# Adjustment of biaxial strain in the (001) plane to reach a specified strain normal to the plane for Y2GeO5 (C2/c)

This search addresses the biaxial strain in the (001) plane at which Y2GeO5 (C2/c) attains a strain normal to the plane of −1.7 % (tolerance 0.2 %), using VASP 6.6.1 at the PBE level. The accessible settings were limited to -1.6, -0.8, +0.8 and +1.6 %, and no intermediate values were considered.

The first run, at −1.6 %, gives 2.4 %. +0.8 % was tried next, because the value so far was too high and a crystal that is stretched in a plane usually gets thinner across it. It gave −0.8 %. Linear estimation based on the last two runs gives a setting of about +1.48 %. The run at +1.6 %, the closest available, results in −1.6 %. The target of −1.7 % is thus met within the tolerance, and no further runs were required.